Finding the biaxial strain in the (110) plane that gives SrRu2PbO6 (I-42m) a desired maximum atomic spin moment

Suppose we need the maximum atomic spin moment of SrRu2PbO6 (I-42m) to be 0.719 μB, within 0.010 μB. Calculations with WC in SIESTA tell us which biaxial strain in the (110) plane achieves this. All structures were first relaxed with PBEsol and then used as they were. Calculations are available only at the following settings: -2, -1, 0, +1 and +2 %.

A first calculation at 0 % yields 0.971 μB. Since the result is too high and one point says nothing about the trend, we add a run at -1 %. It gives 0.887 μB.

Drawing a straight line through the two most recent results, the target lies at roughly -3.0 %. At the nearest setting, -2 %, the result is 0.722 μB. That is close enough to the target of 0.719 μB, and the search stops.